Search over pressure for a chosen lattice parameter c of Si3Ge (P2_1/m)

This search looks for the pressure at which the lattice parameter c of Si3Ge (P2_1/m) hits 6.67 Å to within 0.01 Å, using PBE as implemented in VASP. Only 0, 1.5, 3 and 4.5 GPa are available as settings for a run.

Starting point: 0 GPa, which gives 6.75 Å.

The current result is too high. It helps to recall that pressure usually shortens the lattice parameters. Following that, we moved to 3 GPa, with a result of 6.67 Å. This is close enough to the target of 6.67 Å, and the search stops after two runs.